### Selecting from crystals that contain arsenic by band gap

The task is to find, among 12 crystals that contain arsenic, a crystal whose band gap is 1.152 eV, with a tolerance of 0.090 eV. Each candidate is calculated in turn using PBEsol+SOC in GPAW 26.7.0. All structures had first been relaxed with r2SCAN, and the calculations were then done on them.

As a guide, the table below shows the mean atomic mass of each candidate, known beforehand.

\begin{tabular}{lr}
\hline
candidate & mean atomic mass (u) \\
\hline
KAs4ClO6 (P6/mmm) & 39.2 \\
Ga2AsP (R3m) & 61.3 \\
KAs4IO6 (P6/mmm) & 46.8 \\
GaBAs2 (R3m) & 57.6 \\
GaBAs2 (P-4m2) & 57.6 \\
Al5Ga3In4As6P6 (P1) & 59.9 \\
Al6GaAs6P (Cm) & 50.9 \\
Ga4AsN3 (P3m1) & 49.5 \\
Ga8As5P3 (Amm2) & 64.1 \\
TaAs (I4\_1md) & 127.9 \\
In2SbAs (P-4m2) & 106.6 \\
LaFeAsO (P4/nmm) & 71.4 \\
\hline
\end{tabular}

Earlier results for crystals that contain arsenic show that those with a higher mean atomic mass mostly have a smaller band gap. This guides the choice of the next candidate.

First, Ga2AsP is calculated, giving 0.890 eV.

Since the value falls short of the target, the next candidate should have a lower mean atomic mass. This is GaBAs2 (R3m), at 57.6 u, which yields 0.202 eV.

This goes against the rule of thumb: GaBAs2 (R3m) lies further from the target than before. Mean atomic mass is therefore not all that matters, and we carry on. As the result lies below the target, the next choice is KAs4ClO6, with a lower mean atomic mass of 39.2 u. It gives 3.214 eV.

Assuming a straight line through the last two results gives an estimated mean atomic mass of 51.8 u. Of the candidates still open, Al6GaAs6P, with 50.9 u, is closest. It gives 1.213 eV.

This crystal meets the requirement, and the search is complete.